Using rVV10 in the unnamed code, I search for the share of Sn replaced by Ge that gives Sn2Te (P2_1/m) a density of 5.208 g/cm³, with a tolerance of 0.008 g/cm³. The available settings are 0, 37.5, 50, 87.5 and 100 %. I cannot run the calculation at any other value.

The first run, at 37.5 %, gives 5.318 g/cm³. Too high so far. I need a second point to see the direction, and the run at 50 % gives 5.311 g/cm³. That moved toward the target without reaching it. I continue in the same direction to 100 % and get 5.170 g/cm³. A linear estimate from the last two runs puts the target near 87 %, so I run at 87.5 %, the closest setting available. It gives 5.211 g/cm³. With that, the target is met and no further runs are needed.

The table below lists every run described above, in the order I made them.

| share replaced (%) | density (g/cm³) |
|---|---|
| 37.5 | 5.318 |
| 50 | 5.311 |
| 100 | 5.170 |
| 87.5 | 5.211 |